One of 14 crystals that contain germanium is to be found whose volume per atom is 19.4 Å³, to within 0.4 Å³. PBEsol calculations in the unnamed code treat one candidate at a time.

The table lists the known mean atomic mass of each candidate.

```
candidate          mean atomic mass (u)
W2MoSi4Ge2 (Fmm2)                  80.1
HfTiSi2Ge2 (F222)                  71.3
Cu2Ge (P-62m)                      66.6
ZnCdGe2O6 (R3)                     41.9
LaAuGe (P6_3mc)                   136.2
TaRu2Ge (P4/mmm)                  113.9
Cr6GeSn (P-6m2)                    62.9
Ti2TaGe6 (C222)                    79.2
Ge2TeS (Cm)                        76.2
SrAgGe3 (I4mm)                     82.7
SrCuGe3 (I4mm)                     73.8
ZnNiGe2 (P-3m1)                    67.3
TiNiGe (P-62m)                     59.7
Ge3TeSeS (Cm)                      76.1
```

Since earlier results for crystals that contain germanium mostly pair a higher mean atomic mass with a larger volume per atom, the search is guided by the mean atomic mass.

ZnNiGe2 is calculated first and gives 15.5 Å³. The value falls short of the target, so the choice moves to a higher mean atomic mass. SrAgGe3 (82.7 u) gives 21.4 Å³. The last two results give a linear estimate of about 77.5 u for the mean atomic mass. Among the rest, Ge2TeS (76.2 u) is nearest. It gives 22.8 Å³. Here the rule of thumb fails: Ge2TeS moved the result away from the target. Mean atomic mass is not the whole story. The search goes on. To lower the result, the next crystal has a lower mean atomic mass: HfTiSi2Ge2, 71.3 u, giving 15.6 Å³. Too low, so next a crystal with a higher mean atomic mass: Ge3TeSeS, at 76.1 u. It gives 22.5 Å³. Too high, so next a crystal with a lower mean atomic mass: SrCuGe3, at 73.8 u. It gives 19.5 Å³. This matches the target of 19.4 Å³, so this crystal is the one sought. The search ends after six runs.